# Selection of a crystal with a specified elastic constant C11 from crystals of space group P3m1

The aim was to identify, among 13 crystals of space group P3m1, a crystal whose elastic constant C11 equals 151.23 GPa to within 5.00 GPa. Calculations at the LDA level were run with CP2K for one candidate at a time. The mean nearest-neighbour distance of each candidate is known from earlier calculations and is listed below.

\begin{tabular}{lr}
\hline
candidate & mean nearest-neighbour distance (Å) \\
\hline
SiSeS & 2.36 \\
In4TeSeS2 & 2.62 \\
Zn2Hg2SeS3 & 2.38 \\
Al2SbAs & 2.50 \\
CdHg2Te2S & 2.66 \\
Al4Sb3As & 2.56 \\
Ga3SbAs2 & 2.46 \\
GeSnSeS & 2.61 \\
Si3Ge2Sn & 2.40 \\
SiPbC2 & 1.97 \\
AlInAsP & 2.42 \\
In3SbP2 & 2.57 \\
Al2InSbAs2 & 2.53 \\
\hline
\end{tabular}

Among crystals of space group P3m1, a larger mean nearest-neighbour distance has mostly been found together with a lower elastic constant C11 in earlier results. The choice of the next candidate is guided by this.

For SiPbC2, calculated first, the result was 326.79 GPa. Since the last result was too high, a candidate with a larger mean nearest-neighbour distance was taken. For AlInAsP (2.42 Å), 122.22 GPa was obtained. A linear estimate from the last two results placed the target at a mean nearest-neighbour distance of about 2.36 Å. The nearest candidate left was SiSeS (2.36 Å), which gave 192.80 GPa. A linear estimate from the last two results indicated a mean nearest-neighbour distance of about 2.40 Å. The nearest remaining candidate, Si3Ge2Sn (2.40 Å), yielded 154.52 GPa. The target of 151.23 GPa is thus met within the tolerance, and the search is concluded after four runs.